The question here is which pressure brings the volume per atom of Ir (fcc) to 14.07 Å³, with a tolerance of 0.02 Å³. The runs were done with MEAM in LAMMPS. Keep in mind that runs can be done only at 0, 2.5, 5 and 10 GPa.

Our first run is at 5 GPa. It yields 13.97 Å³. So far the result is too low, and pressure lowers the volume per atom. That points to 2.5 GPa as the next setting. It gives 14.06 Å³. The run at 2.5 GPa gives 14.06 Å³, which meets the target of 14.07 Å³. This took two runs.